Crystals that contain carbon: identification of a crystal with a specified density

Target: density of 7.87 g/cm³, within 0.50 g/cm³, among 11 crystals that contain carbon. Method SevenNet-0, program SevenNet 0.13.0, one candidate per run. The candidates are listed with their known mean atomic masses:

```json
[
  {"candidate": "Mn6GaSnC2", "structure": "P4/mmm", "mean atomic mass (u)": 54.21},
  {"candidate": "W6C5", "structure": "C2/m", "mean atomic mass (u)": 105.74},
  {"candidate": "TiAl4C4", "structure": "P-3m1", "mean atomic mass (u)": 22.65},
  {"candidate": "HfTaVC2", "structure": "R3m", "mean atomic mass (u)": 86.88},
  {"candidate": "Ta2CrC3", "structure": "Immm", "mean atomic mass (u)": 74.99},
  {"candidate": "ScCN2F", "structure": "Cmcm", "mean atomic mass (u)": 20.80},
  {"candidate": "Zr2TiC", "structure": "P6_3/mmc", "mean atomic mass (u)": 60.58},
  {"candidate": "Ti2TaC3", "structure": "P-3m1", "mean atomic mass (u)": 52.12},
  {"candidate": "VC", "structure": "rock salt", "mean atomic mass (u)": 31.48},
  {"candidate": "NbW2CN2", "structure": "Cm", "mean atomic mass (u)": 83.44},
  {"candidate": "Ta2W3C5", "structure": "P-6m2", "mean atomic mass (u)": 97.35}
]
```

For crystals that contain carbon, a higher mean atomic mass has mostly been found together with a higher density in earlier results. The next candidate was selected on this basis.

First run, ScCN2F: density 3.17 g/cm³.

Since the result is too low, Ti2TaC3 follows, its mean atomic mass being higher at 52.12 u. It gives 8.20 g/cm³.

With this result the search ends, since this crystal is the one being looked for.